To find which of 17 crystals of space group Fm-3m has a maximum lasting d-shell moment of 0.84 μB within 0.10 μB, calculations with PBEsol+DMFT in w2dynamics were carried out candidate by candidate. Before the present calculations, all structures had been relaxed using r2SCAN. The DMFT results are for the paramagnetic state at 600 K. The maximum instantaneous d-shell moment of each candidate, as known from earlier calculations, is listed in the following table.

```
candidate	max. instantaneous moment of a d shell (μB)
HfVF6	2.983
Sr2TiRuO6	1.974
Ni7W	1.038
Nb6AlSnC2	1.732
BaSrNb2O6	1.490
HfTiCl6	2.076
AlPd7	0.715
Co7W	1.671
Ba2HfNbO6	1.479
HfTiBr6	2.099
HfTiF6	1.998
HfNbIr6	1.695
Pd3Sn	0.674
In2Co6CN	1.492
Zn2Ni6C	0.997
MnFe7	3.299
MnNi6Sn	3.822
```

Earlier results for crystals of space group Fm-3m show that those with a larger maximum instantaneous d-shell moment mostly have a larger maximum lasting d-shell moment. This relation was used to guide the choice of candidates.

The calculation for HfTiCl6, taken first, gave 1.92 μB. This result is too high, so a candidate with a smaller maximum instantaneous d-shell moment was taken next: Ba2HfNbO6, with a maximum instantaneous d-shell moment of 1.479 μB. It gave 0.39 μB. The two most recent results, joined by a straight line, point to a maximum instantaneous d-shell moment of roughly 1.655 μB. Co7W, with 1.671 μB, is the nearest remaining candidate, and its calculation gave 0.89 μB. With this, the sought crystal was found after three runs in total.